## HfSeS (P3m1): setting the uniaxial stress by strain along [1-100] under uniaxial stress

The question is which strain along [1-100] under uniaxial stress brings the uniaxial stress of HfSeS (P3m1) to 0.99 GPa, within 0.20 GPa. Calculations with rev-vdW-DF2 in CP2K answer it. The set of possible settings is limited to -1.5, -0.75, +0.75 and +1.5 %.

The first run, at -0.75 %, gives -0.99 GPa. The value so far is too low. It is known that more stretching needs more tensile stress. This points to +0.75 %. The run there gave 0.97 GPa. This meets the target of 0.99 GPa within the tolerance. The search stops after two runs.